Calculations with PBE in VASP determine at which thickness of a film with (001) faces the surface energy of HfC (rock salt) reaches 1.73 J/m² within 0.01 J/m². Computations were restricted to 4.7, 7, 9.3 and 11.6 Å.

Starting at 7 Å, the result is 1.77 J/m². The value is too high. Since a single run gives no direction, a second run follows at 4.7 Å, giving 1.84 J/m².

The result moved away from the target, so the next run is at 11.6 Å in the opposite direction. It gives 1.73 J/m². This meets the target within tolerance, which ends the search.